## Search over strain along [111] under uniaxial stress for a target band gap of MgO (rock salt)

This section finds the strain along [111] under uniaxial stress giving MgO (rock salt) a band gap of 4.438 eV, within 0.020 eV, using PBEsol calculations in Quantum ESPRESSO. Runs exist for 0, +1, +2 and +3 % only. Other settings are not covered.

The search starts at +1 %, which gives 4.535 eV. Too high. To find the direction, the next run is made at 0 %, giving 4.634 eV. The last two runs, joined by a straight line, give an estimate of +2.0 %. At +2 %, the nearest setting available, the result is 4.430 eV. This is within the tolerance, and the search ends.

The runs described above are listed below in the order in which they were made.

| strain (%) | band gap (eV) |
|---|---|
| 1 | 4.535 |
| 0 | 4.634 |
| 2 | 4.430 |